Goal: find among 12 crystals that contain strontium one with a bulk modulus of 126 GPa within 6 GPa. Candidates are calculated one after another using SevenNet-0 in SevenNet. For each candidate, the mean nearest-neighbour distance is already known from earlier calculations. The values are:

```
candidate,structure,mean nearest-neighbour distance (Å)
SrCaCo2O4,I4/mmm,2.129
BaSrI2F2,P2_1/m,2.748
Sr3Bi4,Fdd2,3.312
Sr2HfTiO6,P4/m,2.134
BaSrZrNbO6,P4mm,2.238
Sr2ZrPbO6,P4mm,2.209
Sr2I2O,Cmmm,2.910
BaSrTa2O6,Amm2,2.192
SrAs2H4O8,P-1,1.371
SrCaGe2O6,P4/mmm,2.063
Sr2TiNbO6,Fm-3m,2.163
Sr2Ti2P2OF2,I4/mmm,2.344
```

Known trend for crystals that contain strontium: as mean nearest-neighbour distance rises, bulk modulus mostly falls. The choice of candidates follows this.

First: Sr2Ti2P2OF2. Result: 85 GPa. That is too low. Next comes a crystal with a smaller mean nearest-neighbour distance: SrCaGe2O6, at 2.063 Å. It gives 167 GPa. A straight line through the last two results puts the target at a mean nearest-neighbour distance of about 2.204 Å. Sr2ZrPbO6 comes nearest among those left, at 2.209 Å. It gives 104 GPa. The two latest results on a straight line point to a mean nearest-neighbour distance near 2.158 Å. Of the remaining crystals, Sr2TiNbO6 is closest, with 2.163 Å. It gives 161 GPa. That is too high. Next comes a crystal with a larger mean nearest-neighbour distance: BaSrTa2O6, at 2.192 Å. It gives 126 GPa. This crystal fits. The search is complete after five runs.